At which strain along [100] under uniaxial stress does the minimum direct gap of Nb2O5 (Cmmm) reach 2.18 eV, within 0.01 eV? We answer this with WC calculations in SIESTA 5.4.2. Calculations are available only at -2.4, -1.2, 0, +1.2 and +2.4 %.

A first calculation at 0 % yields 2.10 eV. A second point is needed, as the value is too low and its trend unknown. At −2.4 %, it is 2.18 eV. This meets the target of 2.18 eV within tolerance, ending the search after two runs.